Which of 11 crystals that contain nitrogen has an effective hole mass of 0.49 mₑ, within 0.01 mₑ? The effective hole mass is calculated with PBE in SIESTA 5.4.2, one candidate at a time. The calculations start from structures that had been relaxed beforehand with PBEsol.

For each candidate, the band gap is already known from earlier calculations and is given below.

```
candidate     structure  band gap (eV)
HfTiPb2N4            Cm            2.0
YSc4InN6             Cm            0.7
In2BN3           Cmc2_1            1.1
YSc2In2N5          Immm            1.2
Al5In3N8             Cm            1.8
YSc2GaN4           Imm2            0.3
Y2AlIn2N5          R-3m            1.4
HfTiPb2N4        Pmc2_1            1.9
Sc4GaInN6          C2/m            1.0
Y2ScAlGaN5           Cm            1.0
Y2Sc6AlGaN10         P1            0.3
```

In earlier results for crystals that contain nitrogen, a larger effective hole mass is mostly found together with a larger band gap. This helps in picking the next candidate. YSc2GaN4 is calculated first. Its effective hole mass is 0.37 mₑ. With the value too low, a candidate with a larger band gap follows. Y2ScAlGaN5, whose band gap is 1.0 eV, gives 0.49 mₑ. This is the crystal sought, since its result meets the target of 0.49 mₑ.